This section determines the biaxial strain in the (001) plane for which the mean nearest-neighbour distance of MgH2 (Pbcn) is 1.925 Å within 0.002 Å. All runs use PBE in VASP. Runs are available at -2, -1, 0, +1 and +2 % and at no intermediate or further settings.

A first run at 0 % results in 1.914 Å. It is known that stretching a crystal usually moves its atoms apart. With the current value too low, this points to +1 % as the next setting. The run gave 1.924 Å. This meets the target within the tolerance. The search stops here, with two runs made in total.